The aim was a volume per atom of 13.46 Å³ for Ta2N (P-31m), with a tolerance of 0.02 Å³, reached by varying the biaxial strain in the (0001) plane. All runs were done in VASP 6.6.1 at the r2SCAN level. Runs were available for -1.5, -0.75, 0, +0.75 and +1.5 %, and only for these.

Starting at 0 %, the calculation returned 13.33 Å³.
The result up to this point was too low, and stretching a crystal usually gives it more volume. The search accordingly moved to +0.75 %, where the value was 13.45 Å³.
With this the target of 13.46 Å³ was met within the tolerance, and the search stopped.